## Matching a target density within crystals of space group R3m that contain nitrogen

To find a crystal among 13 crystals of space group R3m that contain nitrogen with a density of 4.58 g/cm³ to within 0.30 g/cm³, sequential SevenNet-l3i5 calculations were carried out in SevenNet.

The table below gives the known mean atomic mass of each candidate.

| candidate | mean atomic mass (u) |
|---|---|
| GaBSbN | 54.08 |
| AlIn3P2N2 | 57.68 |
| ScAl2Ga2N5 | 30.84 |
| Al2PN | 24.74 |
| Ga6InSb5N2 | 83.57 |
| Zr2Hf3B4N | 77.52 |
| ZrHf4CN4 | 87.32 |
| TiMoCN | 42.46 |
| Ti3Nb2V2N7 | 37.81 |
| YSc2AlN4 | 32.73 |
| WMoN | 97.93 |
| InBN2 | 38.41 |
| Zr2Hf3C4N | 78.00 |

For crystals of space group R3m that contain nitrogen, earlier results indicated that the density was mostly higher when the mean atomic mass was higher. The choice of candidates followed this trend.

1. For Ga6InSb5N2, calculated first, the density came out as 5.64 g/cm³.
2. The value lay above the target, and the search moved to a lower mean atomic mass. The candidate Zr2Hf3B4N, with a mean atomic mass of 77.52 u, gave 9.30 g/cm³.
3. Against the expected tendency, Zr2Hf3B4N gave a value further from the target. The mean atomic mass was therefore not the only factor, and the search went on. As the result was too high, TiMoCN followed, with a lower mean atomic mass of 42.46 u. It gave 6.91 g/cm³.
4. This result was too high, so a crystal with a lower mean atomic mass was taken next: Al2PN, with 24.74 u, gave 2.78 g/cm³.
5. A straight line through the last two results placed the target at a mean atomic mass of about 32.46 u. Of the remaining candidates, YSc2AlN4 came closest, with 32.73 u, and gave 4.71 g/cm³.

This crystal was therefore identified as the one sought, and the search ended after five runs.